Target: a volume per atom of 32.6 Å³ for CaMgAsBr (Pmm2), within 0.3 Å³. Setting: pressure. Method: PBE in GPAW. The available settings are limited to 0, 1, 2 and 3 GPa.

The search opens with a run at 0 GPa. The result is 33.5 Å³. The current value is too high. It is known that pressure lowers the volume per atom, so 1 GPa is the sensible next setting. It gives 31.9 Å³. None of the available settings works. Results for 0 GPa and 1 GPa lie on either side of 32.6 Å³, and there is no setting in between. Of the two, 1 GPa is closer at 31.9 Å³, and a straight-line estimate reaches 32.6 Å³ at about 0.6 GPa.